Films that contain phosphorus screened for a target ionisation energy

The goal is an ionisation energy of 4.861 eV, within 0.020 eV, and the candidates are 8 films that contain phosphorus. Calculations with PW91 in GPAW are done for one candidate at a time. The calculations were performed on crystal structures previously relaxed with PBEsol.

Earlier calculations give the band gap of each candidate, as listed below.

```
candidate            crystal structure                    film  band gap (eV)
In2BiP(110)                          –  8 Å, Bi at the surface            0.1
Ga2PN(11-20)                      P3m1                   3.5 Å            2.3
In2AsP(110)                          –  8 Å, As at the surface            1.1
ZnP2(001)                     P4_12_12                   4.6 Å            1.5
Zn2Si2Sb2AsP(11-20)                  –   8 Å, P at the surface            0.4
In3AsP2(11-20)                    P3m1                  10.5 Å            1.0
GaInAsP(11-20)                    P3m1                   6.1 Å            1.0
AlGa2As2P(100)                   I-4m2                   4.0 Å            1.7
```

Among films that contain phosphorus, a larger band gap has mostly gone together with a higher ionisation energy in earlier results, and the search uses this to choose the next candidate.

We start with In3AsP2(11-20), which gives 5.091 eV. This is too high, so the next candidate has a smaller band gap: Zn2Si2Sb2AsP(11-20), whose band gap is 0.4 eV. It gives 4.993 eV. Since the value is too high, the next choice is In2BiP(110), with a smaller band gap of 0.1 eV. The result is 3.619 eV. After three runs, the search ends without a match. The results so far, together with the rule that guided the search, place the wanted crystal at a band gap between 0.1 eV and 0.4 eV. None of the remaining candidates falls in that range. The closest result was that of Zn2Si2Sb2AsP(11-20), at 4.993 eV.